The aim was to find the shear strain between [001] and [110] that brings the mean nearest-neighbour distance of SrTiO3 (cubic perovskite) to 2.121 Å, within a tolerance of 0.001 Å, on the basis of rigid-ion Morse calculations carried out in LAMMPS 22 Jul 2025. Runs can be carried out only at 0, +1.5, +3 and +4.5 %, with no intermediate settings.

We began at +4.5 %, which yields 2.115 Å. With the first run placed at one end of the range of settings and its result too low, all remaining candidates lie on a single side. Among them, +1.5 % comes next, and it gives 2.121 Å. The result lies close enough to 2.121 Å to fall within the tolerance, and no further runs are needed.